## Finding the share of In replaced by Al at which GaIn4Sb3As2 (Cm) reaches a target lattice parameter a

This search varies the share of In replaced by Al for GaIn4Sb3As2 (Cm) until its lattice parameter a comes within 0.020 Å of 7.293 Å. Each run uses PBEsol in VASP. Runs are possible only at 0, 37.5, 50, 87.5 and 100 %.

The first run, at 50 %, gives 7.491 Å.
The value lies above the target, and a single point gives no direction. We therefore try 0 % and get 7.642 Å.
The value moved away from the target. We turn around and try 87.5 %, which gives 7.343 Å.
The step moves toward the target but stops short, so we go further, to 100 %, and obtain 7.294 Å.
With 7.294 Å at 100 %, the search ends after four runs.